Setting the band gap of Zn2CdS3 (P3m1) through the biaxial strain in the (11-20) plane

Calculations with LDA in GPAW are used to find at which biaxial strain in the (11-20) plane the band gap of Zn2CdS3 (P3m1) comes to 1.02 eV, within 0.01 eV. Before these calculations, all structures had been relaxed with PBEsol. The available settings are 0, +0.8, +1.6 and +2.4 %. No other settings can be run.

At +0.8 %, the first run gives 1.20 eV. The value is above the target. To find the direction, we run at +1.6 % and get 1.11 eV.

From a straight line through the last two points, the target lies at about +2.40 %. The run at +2.4 % gives 1.02 eV. The result meets the target of 1.02 eV within the tolerance. The search ends after three runs.